Selecting from films that contain aluminium by electron affinity

We look for a crystal among 9 films that contain aluminium with an electron affinity of 4.68 eV, to within 0.09 eV. Each candidate is calculated separately, using LDA in VASP 6.6.1.

The table below lists the band gap of every candidate, as known from earlier calculations.

| candidate | crystal structure | film | band gap (eV) |
|---|---|---|---|
| Al2In3AsP4(11-20) | R3m | 4.0 Å | 1.80 |
| AlGaInAs3(11-20) | – | 8 Å, As at the surface | 1.00 |
| Al3GaAsP3(11-20) | R3m | 5.8 Å | 0.32 |
| GaAlAs2(11-20) | R3m | 10.0 Å | 0.68 |
| GaAlP2(100) | P-4m2 | 17.3 Å | 0.93 |
| Li3AlGa2O6(100) | C2/m | 4.3 Å | 2.21 |
| YScAlN3(11-20) | P3m1 | 7.9 Å | 0.62 |
| YSc2AlN4(11-20) | R3m | 4.7 Å | 1.14 |
| AlGa2In2As5(010) | Cm | 6.1 Å | 0.20 |

To choose the next candidate, the workflow relies on earlier results for films that contain aluminium: in these, a larger band gap mostly comes with a smaller electron affinity. Our first calculation, for AlGa2In2As5(010), gives an electron affinity of 5.03 eV. Since the value is too high, we pick Al3GaAsP3(11-20), whose band gap is larger at 0.32 eV. The calculation gives 5.36 eV. With Al3GaAsP3(11-20), the value moved away from the target instead of toward it. The band gap alone does not decide the outcome, and we continue. Since the value is too high, we pick GaAlAs2(11-20), whose band gap is larger at 0.68 eV. The calculation gives 4.64 eV. This crystal therefore meets the target of 4.68 eV, and the search is complete after three runs.